Task: find the biaxial strain in the (0001) plane at which the density of GaInAsP (R3m) reaches 5.00 g/cm³, within 0.01 g/cm³. Calculations use GFN1-xTB in tblite. The run grid is fixed at -1, -0.5, 0, +0.5 and +1 %. Points between these settings cannot be run.

The first run is at 0 %. It gives 4.94 g/cm³. The last result was too low. The next step follows because stretching a crystal usually lowers its density. It is −0.5 %, which gives 4.97 g/cm³.

By a straight line through the last two results, the target lies at about −1.00 %. Closest setting: −1 %. It gives 5.00 g/cm³. That meets the target of 5.00 g/cm³ within the tolerance. No further runs are needed.